Candidates among crystals of two elements for a wanted effective electron mass

The target was an effective electron mass of 0.314 mₑ, within 0.008 mₑ. The candidates were 8 crystals of two elements. I calculated one at a time, with SCAN in GPAW.

Earlier calculations give the band gap for each candidate:

| candidate | structure | band gap (eV) |
|---|---|---|
| CdTe | zinc blende | 1.0 |
| Rb3Sb | Fm-3m | 1.0 |
| PbTe | rock salt | 0.9 |
| CsF | rock salt | 6.0 |
| TlF | rock salt | 2.3 |
| CsBr | CsCl type | 5.2 |
| MgSe | rock salt | 2.5 |
| NaBr | rock salt | 5.0 |

Among crystals of two elements, a larger band gap mostly goes with a larger effective electron mass. That guides the choice here.

I started with CdTe, which gave 0.079 mₑ.

Too low. Next was CsBr, with a larger band gap of 5.2 eV. The result was 0.317 mₑ.

This one fits, so I stopped here.